Picking one of the crystals that contain lead by its minimum direct gap

The target is a minimum direct gap of 1.91 eV, with a tolerance of 0.10 eV. There are 11 crystals that contain lead to choose from. We calculate them one at a time, with r2SCAN in GPAW. The structures used here were not relaxed with the same method. They were relaxed beforehand with PBEsol. Before starting, look at the mean atomic mass. The table gives it for all candidates.

\begin{tabular}{lrr}
\hline
candidate & structure & mean atomic mass (u) \\
\hline
Pb6SeS5 & P-3m1 & 123.5 \\
SnPb2TeSe2 & Imm2 & 136.4 \\
HgPbTeSe & P3m1 & 153.6 \\
Li2GePbSe4 & I-4 & 76.2 \\
CsPbI3 & cubic perovskite & 144.2 \\
PbTiO3 & cubic perovskite & 60.6 \\
SnPbO3 & Amm2 & 74.8 \\
CdGePbS4 & I-4 & 74.4 \\
MgPbSe2 & R3m & 97.4 \\
CaTi2PbO6 & P4mm & 43.9 \\
CdPbSe2 & Pmn2\_1 & 119.4 \\
\hline
\end{tabular}

Here is a useful pattern from earlier results. Among crystals that contain lead, the minimum direct gap is mostly smaller when the mean atomic mass is higher. This guides the search. The search starts at CsPbI3. There the minimum direct gap is 1.53 eV. The result is below what we want. We turn to SnPb2TeSe2, which has a lower mean atomic mass of 136.4 u. Its calculation gives 0.18 eV. The result for SnPb2TeSe2 moved away from the target. This goes against the rule of thumb. So the mean atomic mass is not all that counts. We continue the search. With the result too low, SnPbO3 is selected for its lower mean atomic mass (74.8 u). Its calculated value is 3.06 eV. A linear estimate from the last two results places the target near a mean atomic mass of 99.4 u. The closest remaining candidate is MgPbSe2, at 97.4 u, giving 1.87 eV. This crystal fits. The search is over.